### A screen of films that contain aluminium for a chosen band gap

We have 11 films that contain aluminium. We want one whose band gap is 0.9 eV, give or take 0.1 eV. The band gap comes from PBE calculations in Quantum ESPRESSO, one crystal after another.

Earlier calculations give the mean nearest-neighbour distance of each candidate:

| candidate | crystal structure | film | mean nearest-neighbour distance (Å) |
|---|---|---|---|
| Sc2AlN3(10-10) | P-3m1 | 13.4 Å | 2.06 |
| YAlGaN3(100) | P2_1 | 15.3 Å | 1.95 |
| AlN(10-10) | wurtzite | 5.4 Å | 1.80 |
| Al2Cu(10-10) | CdI2 type | 7.5 Å | 2.50 |
| AlNi(110) | CsCl type | 10.2 Å | 2.46 |
| AlP(110) | zinc blende | 3.9 Å | 2.30 |
| TiTaAlC(11-20) | R3m | 6.1 Å | 2.26 |
| ScAlO3(001) | C2/m | 11.5 Å | 1.83 |
| AlGa2N3(11-20) | P3m1 | 8.0 Å | 1.89 |
| Ti2Al3Si(010) | – | 12 Å, Si at the surface | 2.73 |
| TiAl2Cu(100) | Imm2 | 8.2 Å | 2.57 |

Among films that contain aluminium, earlier results link mean nearest-neighbour distance and band gap: those with a larger mean nearest-neighbour distance mostly have a smaller band gap. This helps us pick.

We start with Ti2Al3Si(010). The result is 0.0 eV.

The result is below the target. Next: a crystal with a smaller mean nearest-neighbour distance, namely Al2Cu(10-10) (2.50 Å). Result: 0.0 eV.

Below the target. Next candidate: TiTaAlC(11-20), with a smaller mean nearest-neighbour distance of 2.26 Å. Result: 0.0 eV.

Since the result is too low, we choose a crystal with a smaller mean nearest-neighbour distance. This is YAlGaN3(100), at 1.95 Å. Its result is 2.0 eV.

A straight line through the last two results puts the target at a mean nearest-neighbour distance of about 2.12 Å. Of the remaining candidates, Sc2AlN3(10-10) comes nearest (2.06 Å). It gives 0.9 eV.

That matches the target. The search stops here.